Adjusting pressure to obtain a given lattice parameter a for HfSeS (C2/m)

The question taken up next concerns HfSeS (C2/m): which pressure gives it a lattice parameter a of 12.7133 Å, to within 0.0400 Å? It is settled by calculations with PBE+D3(BJ) in VASP 6.6.1. Calculations are available at 0, 1.5, 3, 4.5 and 6 GPa and at no other settings.

The first run, at 3 GPa, gives 12.9835 Å. It is known that pressure usually shortens the lattice parameters. Given a value that is too high, the search turns to 6 GPa, where the result is 12.7267 Å. The target of 12.7133 Å is thereby met within the tolerance, after two runs in all.